Among 12 nitrogen-doped crystals, we search for a maximum gap near the Fermi level of 3.480 eV, with a tolerance of 0.090 eV. The maximum gap near the Fermi level is calculated for one candidate after another, with PBE in the unnamed code. The table below lists the change in volume per atom of each candidate. These values come from earlier calculations.

```
candidate   crystal structure                     defect  change in volume (%)
Hf2TiSnO8                  P2  N-doped, cell of 48 atoms                   0.5
Zn2GeSnO6                  R3  N-doped, cell of 40 atoms                   0.4
NbBiO4                   Pnna  N-doped, cell of 48 atoms                   0.7
GaInCu2O4               P-6m2  N-doped, cell of 48 atoms                   0.1
MgZnO2                   P3m1  N-doped, cell of 36 atoms                   0.4
AlGa2In3P6                 Cm  N-doped, cell of 36 atoms                  −2.8
LaYGeO5                    Pc  N-doped, cell of 32 atoms                   1.2
Sc2O3                    R-3c  N-doped, cell of 40 atoms                   0.6
GaInO3                    R-3  N-doped, cell of 40 atoms                   0.5
Li4SiO4                   P-1  N-doped, cell of 36 atoms                   1.1
Mg3ZnO4                  R-3m  N-doped, cell of 72 atoms                   0.4
Al4SbAs2P               P-42m  N-doped, cell of 64 atoms                  −2.0
```

The choice was guided by earlier results for nitrogen-doped crystals. In that group, those with a larger change in volume per atom mostly have a larger maximum gap near the Fermi level. We start with N-doped GaInO3. The result is 0.631 eV. The value is too low, so the next crystal needs a larger change in volume per atom. We try N-doped Li4SiO4 (1.1 %) and get 3.459 eV. This is within the tolerance of the target. So this is the crystal we were looking for.